# Which pressure gives Sr2TaAlO6 (P4/mmm) the wanted lattice parameter c

Search for Sr2TaAlO6 (P4/mmm): at what pressure is the lattice parameter c equal to 7.7588 Å, within 0.0060 Å? Each run is a PBEsol calculation in VASP. Runs are available only at 0, 2, 4, 6 and 8 GPa.

At 0 GPa, the first run gives 7.7974 Å.

The value so far is too high. Since pressure usually shortens the lattice parameters, the next setting is 2 GPa. It gives 7.7608 Å.

That is close enough to 7.7588 Å. Search done after two runs.